Using PBE in CP2K 2026.2, we look for the pressure at which the effective hole mass of RbPbBr3 (cubic perovskite) equals 0.076 mₑ to within 0.005 mₑ. We can run the calculation at 0, 2, 4 and 6 GPa, and at no other setting.

The first run, at 0 GPa, gives 0.154 mₑ.

Because the first run already sat at the end of the range and came out too high, every remaining setting lies on one side of it. We therefore continued with 2 GPa and obtained 0.110 mₑ.

Drawing a straight line through the last two results, we expect the target at about 3.5 GPa. The nearest setting we can use is 4 GPa, and it gives 0.079 mₑ.

That is close enough to the target of 0.076 mₑ, and the search stops after three runs.